SiGe3 (P-4m2): the share of Ge replaced by Sn required for a given density

It was to be found at which share of Ge replaced by Sn the density of SiGe3 (P-4m2) comes to 4.628 g/cm³, within 0.020 g/cm³. For this, calculations were run with PET-MAD-S 1.6 in UPET 0.3.1. The settings at which runs are possible are limited to 0, 33.3, 66.7, 83.3 and 100 %.

The first run, at 100 %, gave 5.106 g/cm³. Since the first run already used an extreme setting and its value came out too high, the search could only continue in one direction. The next run was made at 83.3 %, which gave 5.058 g/cm³. The step brought the value closer, but not close enough, so 66.7 % was tried next, further in the same direction. It gave 4.983 g/cm³. This moved toward the target but not far enough, and the next run was made further on, at 0 %. It gave 4.616 g/cm³. With this result the target of 4.628 g/cm³ is reached within the tolerance, and the search was ended after four runs.

The runs referred to above are summarised in the following table, in the order in which they were performed.

| share replaced (%) | density (g/cm³) |
|---|---|
| 100 | 5.106 |
| 83.3 | 5.058 |
| 66.7 | 4.983 |
| 0 | 4.616 |